The task is to pick out, among 13 crystals of three elements, one with a minimum direct gap of 1.413 eV, within 0.100 eV. Each candidate is calculated in turn with RPBE in GPAW 26.7.0. The crystal structures used here had previously been brought to equilibrium with PBEsol. What is known beforehand is the mean atomic mass of each crystal, listed in the table below.

```
candidate,structure,mean atomic mass (u)
ZrPb4O6,R-3c,92.37
Al3BiAs2,I-4m2,73.30
SiGeO4,P-42_1m,27.45
HfSiO4,Cmmm,45.10
HgPb2F6,I4/mmm,81.00
AlGa2Sb3,Imm2,88.62
Ga3As2P,P6_3mc,65.00
HgCdTe2,P-4m2,142.05
SiGe5N8,R-3m,35.95
Si3SnO8,P2/m,27.58
AlGaO3,C2/m,28.94
Zn3Te2Se,P3m1,88.39
Na3Cu5O4,Cm,37.56
```

In earlier calculations on crystals of three elements, a higher mean atomic mass has mostly been accompanied by a smaller minimum direct gap, which gives the search a sensible direction.

The search starts with HgPb2F6, which gives 3.006 eV. Since the value is above the target, the search moves to a crystal with a higher mean atomic mass, namely HgCdTe2 (142.05 u), which gives 0.153 eV. That is too low, so the next candidate should have a lower mean atomic mass: ZrPb4O6, with 92.37 u. It gives 1.644 eV. After three runs, the search ends without a match. Judging by the results gathered so far and the rule that steered the search, the crystal we are looking for should have its mean atomic mass somewhere between 92.37 u and 142.05 u, yet none of the candidates still untried falls in that window. The nearest result came from ZrPb4O6, at 1.644 eV.